For KLaRuO4 (I4mm), we are looking for the biaxial strain in the (001) plane that gives a density of states at the Fermi level of 0.723 states/eV per atom within 0.020 states/eV per atom. Each run is a revPBE calculation in the unnamed plane-wave code. We can carry out the calculations at 0, +1.5, +3 and +4.5 %, and at no other settings.

At 0 %, the starting point, the result is 0.622 states/eV per atom. A value that is too low from the very end of the range narrows things down to one side. Our next run therefore used +3 %, and it returned 0.823 states/eV per atom. From the last two points, a straight line hits the target at roughly +1.5 %. The closest setting on offer is +1.5 %, with a result of 0.711 states/eV per atom. That is within the tolerance, so the search ends here after three runs.